Screening crystals of three elements for a target maximum zone-centre phonon frequency without LO shift

One candidate at a time, the maximum zone-centre phonon frequency without LO shift of 13 crystals of three elements is calculated with PET-OMAD-S in UPET until one lies within 20 cm⁻¹ of 666 cm⁻¹.

From earlier calculations, the bulk moduli of the candidates are as follows.

| candidate | structure | bulk modulus (GPa) |
|---|---|---|
| Ni2NCl | P-4m2 | 95 |
| HgPbTe2 | R-3m | 45 |
| NaSrSb | half-Heusler | 22 |
| MgTl2C2 | P-3m1 | 62 |
| LiNbS2 | P6_3/mmc | 80 |
| In2Au3Sn | C2/m | 81 |
| AlGa4N5 | R3m | 183 |
| HfTaSi4 | Amm2 | 149 |
| CuAg2Sn | P2_1/m | 100 |
| MgNiO3 | R-3 | 173 |
| Zn4InAs3 | P4/mmm | 48 |
| Pb8Te7S | Pmmm | 48 |
| SiGe2Pb | P-4m2 | 54 |

Guiding the choice is a trend seen in earlier results for crystals of three elements, where a higher bulk modulus mostly goes with a higher maximum zone-centre phonon frequency without LO shift.

For NaSrSb, the first candidate, the maximum zone-centre phonon frequency without LO shift comes out as 138 cm⁻¹. With the result too low, MgNiO3 is chosen for its higher bulk modulus of 173 GPa. It yields 668 cm⁻¹. Its value matches the target of 666 cm⁻¹ within the tolerance, so the search ends here.